Which strain along [0001] under uniaxial stress gives Bi2TeSe2 (R-3m) the wanted density

The aim was to find the strain along [0001] under uniaxial stress at which the density of Bi2TeSe2 (R-3m) reached 7.51 g/cm³, within 0.01 g/cm³. Calculations with rev-vdW-DF2 in Quantum ESPRESSO were used. Runs were possible only at 0, +1.2, +2.4 and +3.6 %.

At +3.6 %, the first run gave 7.39 g/cm³. The value so far was too low. Since stretching a crystal usually lowers its density, the next run used +1.2 %, which gave 7.51 g/cm³. The result fell inside the tolerance, so no further runs were made. The search took two runs.